### Target lattice parameter b of K2TeOF4 (Cmcm): scan over pressure

The task was to find the pressure at which the lattice parameter b of K2TeOF4 (Cmcm) reached 12.541 Å, within 0.100 Å. This was answered with calculations using PET-OMAD-S in UPET 0.3.1. Runs were limited to 0, 5, 10 and 20 GPa, and the answer was sought among these settings only.

At 0 GPa, the first calculation gave 13.930 Å. The next setting followed from physics: pressure usually shortens the lattice parameters. As the value was too high, we ran 10 GPa, which gave 11.946 Å. A straight line through the last two runs reached the target at about 7.0 GPa. The nearest available setting was 5 GPa, which gave 12.530 Å. This met the requirement, and no further runs were made.

All runs made so far are collected in the following table in the order they were carried out.

```json
[
  {"pressure (GPa)": 0, "b (Å)": 13.930},
  {"pressure (GPa)": 10, "b (Å)": 11.946},
  {"pressure (GPa)": 5, "b (Å)": 12.530}
]
```